At which share of Hf replaced by Ti does the mean nearest-neighbour distance of Hf3Si2 (P4/mbm) reach 2.49 Å, within 0.01 Å? You answer this with SOGGA calculations in VASP. Only the settings 0, 16.7, 50, 83.3 and 100 % are available for runs.

Run one uses 83.3 % and returns 2.51 Å. The value is above the target. A single run gives no direction, so you try 50 % next and get 2.55 Å. A straight line through the last two runs reaches the target at about 100 %. The nearest available setting is 100 %, which gives 2.48 Å. That meets the target within the tolerance. The search ends here, after three runs.